The task is to find, among 9 crystals of space group Cmc2_1, a crystal with a minimum direct gap of 6.369 eV, within 0.100 eV. Each candidate is calculated in turn with HSE06 in VASP 6.6.1. The geometries used here come from an earlier relaxation with PBE.

The candidates and their mean atomic mass, which is known in advance, are as follows.

| candidate | mean atomic mass (u) |
|---|---|
| Sc2ZrGeO7 | 33.25 |
| Ti2N2O | 27.95 |
| Si2N2O | 20.04 |
| Si2P2O | 26.82 |
| HfSiTe4 | 119.50 |
| Sc2ZrHfO7 | 42.87 |
| MgZn2O3 | 33.84 |
| AlIn2N3 | 49.77 |
| Al3PN2 | 23.32 |

Earlier results for crystals of space group Cmc2_1 show that those with a higher mean atomic mass mostly have a smaller minimum direct gap. We use this to guide the choice.

Our first calculation is for Ti2N2O, and it gives a minimum direct gap of 3.242 eV. We need to go up, so we try a lower mean atomic mass: Si2N2O at 20.04 u, which gives 6.393 eV. This is close enough, so the search ends with this crystal after two runs.